The target is a bulk modulus of 154.90 GPa, within 6.00 GPa, among 11 crystals of space group I4/mmm. Each candidate is calculated separately with PET-OMat-S in UPET 0.3.1.

Earlier calculations give the mean nearest-neighbour distance of each candidate:

```
candidate   mean nearest-neighbour distance (Å)
Ga2In3                                   3.0841
ScFe5Sn2C2                               2.1280
Al3W2                                    2.6726
CdPb4Se5                                 2.9356
Sc3In2N5                                 2.2507
BaMnPb2                                  3.1463
In3Sn                                    3.3823
Al2FeNi5                                 2.5120
La2FeO4                                  2.1474
HgPb4Se5                                 3.0062
CoPtMo2                                  2.6692
```

The choice is guided by earlier results for crystals of space group I4/mmm: where the mean nearest-neighbour distance is larger, values of bulk modulus are mostly lower.

1. The first candidate is Sc3In2N5, with a bulk modulus of 180.14 GPa.
2. This is more than the target, which points toward a larger mean nearest-neighbour distance. Al2FeNi5, with 2.5120 Å, gives 165.22 GPa.
3. The last two results, joined by a straight line, suggest a mean nearest-neighbour distance of about 2.6927 Å. Among the rest, Al3W2 (2.6726 Å) is nearest. It gives 152.91 GPa.

Being close enough to 154.90 GPa, this crystal ends the search.